Runs with mBJ in VASP determine at which share of Ga replaced by In the band gap of GaAs (zinc blende) equals 0.77 eV, within 0.05 eV. Before these calculations, we relax all crystal structures with PBEsol. For this question, the workflow performs runs at 0, 25, 50, 75 and 100 % and at no intermediate setting.

We start at 100 % and obtain 0.60 eV. The opening run at the extreme setting falls short of the target. This leaves settings on one side only, and 50 % comes next, with a result of 0.86 eV. The last two runs, joined by a straight line, point to roughly 67 %. At 75 %, the nearest available setting, the result is 0.74 eV. With 0.74 eV at 75 %, the result falls within tolerance, and the search stops after three runs.